The target is a density of 2.557 g/cm³, with a tolerance of 0.200 g/cm³, and the candidates are 17 crystals of space group C2. Their density is calculated one by one with r2SCAN in the unnamed code. Each candidate's mean atomic mass is known from the outset and is listed below.

```
candidate     mean atomic mass (u)
LaYSi2O7                        36
Sc2B2S5O                        29
AlGaCu2Se2O2                    52
YSc3Al2N6                       30
Ti2SiGeO8                       27
Ni5PdC2                         53
Al2Ga3InP6                      47
AlGaP2S8                        35
Ti3TaSi6Ge2                     53
Li4GeCO6                        17
ZnCu2SiSe2S2                    55
Zn2Cd4Te3S3                     88
SnC3O8                          24
ZnAu2SiSe2S2                    89
ZnAg2SiSe2S2                    66
Zn2Sn2AsP3                      67
LaYTa2O8                        60
```

Earlier results suggest a useful rule for crystals of space group C2: where the mean atomic mass is higher, the density is mostly higher as well. The search followed this rule in choosing candidates.

1. As a starting point, ZnCu2SiSe2S2 is calculated, giving a density of 4.729 g/cm³.
2. As this is above the target, the next candidate is Sc2B2S5O, whose mean atomic mass of 29 u is lower. Its calculation yields 2.746 g/cm³.

The result agrees with the target of 2.557 g/cm³ within the tolerance, and the search among the crystals ends here.